Which of 11 crystals of space group Cc has a minimum direct gap of 1.0 eV, within 0.1 eV? The minimum direct gap is calculated with PBE in CP2K, one candidate at a time.

The table below lists the candidates together with their volume per atom, as obtained in earlier calculations.

| candidate | volume per atom (Å³) |
|---|---|
| AsPO5 | 15.1 |
| TiSiN2O | 14.4 |
| Ge2SiN4 | 11.1 |
| Ga2BP3 | 17.4 |
| Au2SiS3 | 26.8 |
| Au2PbS3 | 35.0 |
| BiPO5 | 14.7 |
| TiGeN2O | 15.9 |
| Ga2CdO4 | 14.1 |
| ZnSnAsP | 25.0 |
| Zn4SnS6 | 22.6 |

Earlier results for crystals of space group Cc show that those with a larger volume per atom mostly have a smaller minimum direct gap, and this guides the choice among the candidates.

Calculated first, BiPO5 has a minimum direct gap of 2.1 eV.

Since the value is too high, the next candidate should have a larger volume per atom. ZnSnAsP, with 25.0 Å³, gives 0.2 eV.

The target should lie near a volume per atom of 20.7 Å³, by a straight line through the last two results. Zn4SnS6 has 22.6 Å³, the nearest value left. The calculation gives 1.3 eV.

The search ends without a candidate to propose. Its guiding rule and the values computed so far narrow the volume per atom of the desired crystal to the range from 22.6 Å³ to 25.0 Å³, and no candidate left untried falls inside it. Of the crystals examined, Zn4SnS6 came closest, at 1.3 eV.